Among 12 crystals of space group R-3, one with a band gap of 1.77 eV, within 0.10 eV, is sought. Calculations with r2SCAN in the unnamed code are run one candidate at a time.

Earlier calculations give the mean nearest-neighbour distance of each candidate. The table lists these values.

```
candidate,mean nearest-neighbour distance (Å)
La2CdSiO6,1.97
LiNbO3,1.94
LiTa2CuO6,1.99
In2S3,2.59
TiZnF6,1.89
Y3Pt4,2.84
Ga2S3,2.42
ZnSnO3,2.03
KNbO3,2.06
NaNbO3,1.98
TeSO6,1.70
LiBiO3,2.09
```

Among crystals of space group R-3, a larger mean nearest-neighbour distance mostly goes with a smaller band gap. This follows from earlier results and guides the search. The search begins with TiZnF6. Its band gap is 4.63 eV. This is too high, so the next candidate has a larger mean nearest-neighbour distance: Ga2S3, with 2.42 Å. It gives 0.85 eV. Since the value is too low, we move to a smaller mean nearest-neighbour distance. The candidate is LiBiO3 (2.09 Å), which gives 1.74 eV. This matches the target of 1.77 eV. The search stops with this crystal.